The aim is to find which of 9 crystals that contain boron has a mean nearest-neighbour distance of 2.57 Å, to within 0.03 Å. The mean nearest-neighbour distance is calculated for one candidate at a time with PBE in VASP. For each candidate, the mean atomic mass is known in advance:

| candidate | structure | mean atomic mass (u) |
|---|---|---|
| FeCo2NiB4 | Pm | 34.5 |
| In6BAs7 | R3m | 87.4 |
| CoNiB2 | Pmn2_1 | 34.8 |
| SiBC | P-6m2 | 17.0 |
| AlB2PN2 | P3m1 | 17.9 |
| YAlB2N4 | Pm | 24.2 |
| FeNiB | Fmmm | 41.8 |
| Al2BAs3 | P3m1 | 48.3 |
| Mg2FeB6 | C2/m | 18.8 |

In earlier results for crystals that contain boron, those with a higher mean atomic mass have mostly had a larger mean nearest-neighbour distance. This trend, which holds for crystals that contain boron, is used to guide the choice. The search starts with FeCo2NiB4, which gives 1.96 Å. The value is below the target. The next candidate has a higher mean atomic mass: Al2BAs3, at 48.3 u, which gives 2.29 Å. The result falls short of the target, so a crystal with a higher mean atomic mass is needed. In6BAs7, with 87.4 u, gives 2.55 Å. This crystal is therefore the one that was looked for, and no further candidates need checking.